Which of 10 crystals that contain gold reaches a mean nearest-neighbour distance of 2.4473 Å within 0.0200 Å? We answer this by calculating each candidate in turn with PET-OMat-S in UPET. For every candidate, we know the mean atomic mass in advance, as the table shows.

| candidate | mean atomic mass (u) |
|---|---|
| AuSn2Sb (P-3m1) | 139.04 |
| YAuSn (P6_3mc) | 134.86 |
| AuSi4 (Ccce) | 61.86 |
| CdAuSb (half-Heusler) | 143.71 |
| AuTe2Cl (Cmcm) | 121.91 |
| Au2SiP2 (Cmcm) | 96.79 |
| GdInAu (P-62m) | 156.35 |
| YAuTe2 (R3m) | 135.27 |
| In4Ag3Au (P3m1) | 122.48 |
| AuGe2SbTe5 (P3m1) | 122.44 |

Earlier results for crystals that contain gold show that those with a higher mean atomic mass mostly have a larger mean nearest-neighbour distance. This guides the choice of candidates.

Our first calculation, on AuTe2Cl, returns 2.8536 Å.

The result exceeds the target. We therefore pick AuSi4, whose mean atomic mass is lower at 61.86 u, and obtain 2.4606 Å.

This crystal meets 2.4473 Å, and the search concludes.